## Computational search for a given density in crystals that contain rhodium

From a set of 13 crystals that contain rhodium, a crystal with a density of 5.1 g/cm³, within 0.2 g/cm³, is to be found by successive r2SCAN calculations with VASP. The following table gives the mean atomic mass of each candidate, which is known in advance.

```
candidate      structure  mean atomic mass (u)
RhRu2               C2/m                   102
Al4RhRu3           Im-3m                    64
Rh2As       antifluorite                    94
RhSbS              P2_13                    86
RhAsTe             P2_13                   102
Zr2AlRh4As          R-3m                    87
TiRhAs      half-Heusler                    75
RhSe2             rutile                    87
BaRh2P2           I4/mmm                    81
LiLa2Rh2          P4/mbm                    98
Al3Rh           P6_3/mmc                    46
NbAlRhRu            P4mm                    81
AlRhRuW             P4mm                   104
```

For crystals that contain rhodium, it is known from earlier results that the density is mostly higher where the mean atomic mass is higher. This relation is applied when candidates are chosen.

Calculation of the first candidate, NbAlRhRu, gives 9.2 g/cm³.

Since this result is too high, a crystal with a lower mean atomic mass is selected next: Al3Rh, with 46 u, which gives 5.0 g/cm³.

This crystal is therefore the one sought, and the search was ended after two runs.